This workflow searches 9 crystals of space group R3m that contain antimony for one whose effective hole mass equals 0.06 mₑ to within 0.01 mₑ, calculating candidates one after another with r2SCAN in the unnamed plane-wave code.

For each candidate, the minimum direct gap is known from previous calculations. The values are as follows.

```
candidate,minimum direct gap (eV)
AlIn4Sb5,0.3
ZnAlSbTe,1.6
Al5SbAsP3,1.1
Al3InSb3As,1.1
Al2Ga2Sb3As,0.7
AlGa4Sb5,0.5
Al4SbAs2P,1.2
Al4Sb3As,0.8
Al7Sb3As4,1.0
```

The choice is guided by earlier results for crystals of space group R3m that contain antimony, where the effective hole mass is mostly larger when the minimum direct gap is larger.

The first calculation, for Al4SbAs2P, yields 0.28 mₑ.

With the last result too high, AlIn4Sb5 is chosen next for its smaller minimum direct gap of 0.3 eV. Its calculation gives 0.06 mₑ.

The result matches the target of 0.06 mₑ within the tolerance, so the search stops with this crystal.